The question was at which pressure the volume per atom of Na2GeO3 (Cmc2_1) would be 9.4 Å³, with a tolerance of 0.2 Å³. It was answered by runs with LDA in CP2K. Only the settings 0, 5, 10, 15 and 20 GPa were open to calculation.

Starting at 0 GPa, the calculation returned 13.1 Å³. The value so far was too high. Since pressure lowers the volume per atom, the next run used 5 GPa, which gave 12.2 Å³. The straight line through the two most recent results crossed the target near 20.6 GPa. At 20 GPa, the nearest available setting, the result was 9.4 Å³. The result lay within the tolerance around the target of 9.4 Å³, so no further run was made.

The table below gives every run described above, in the order of execution.

```json
[
  {"pressure (GPa)": 0, "volume per atom (Å³)": 13.1},
  {"pressure (GPa)": 5, "volume per atom (Å³)": 12.2},
  {"pressure (GPa)": 20, "volume per atom (Å³)": 9.4}
]
```